### Screening crystals that contain tin for a target formation energy

This section follows a search through 10 crystals that contain tin for a formation energy of -2.1853 eV/atom, with a tolerance of 0.0900 eV/atom, where each candidate was calculated in turn with SevenNet-l3i5 in SevenNet.

For every candidate, the table below gives the mean atomic mass, which was known beforehand.

| candidate | structure | mean atomic mass (u) |
|---|---|---|
| Ni3CuSn2 | P6/mmm | 80 |
| ZnSnAs2 | R3m | 83 |
| NiAuSn8 | C222 | 121 |
| Zn3SnS4 | Cmmm | 55 |
| Sn4Se3S | P4/mmm | 93 |
| ScGaSnO5 | P2/m | 39 |
| Ni2Cu3Pd4Sn3 | P3m1 | 91 |
| FeRu5Sn6 | C2/m | 106 |
| Si3SnO8 | Imm2 | 28 |
| Ca9Ge2SnO3 | P-3m1 | 45 |

Since earlier results for crystals that contain tin mostly pair a higher mean atomic mass with a higher formation energy, candidates were chosen with this in mind. The first candidate is Ca9Ge2SnO3, whose formation energy comes out as -1.5871 eV/atom. Being too high, the result leads to Si3SnO8, a candidate with a lower mean atomic mass of 28 u. Its calculation gives -2.2475 eV/atom. This is the crystal the search was looking for, so no further candidates were examined.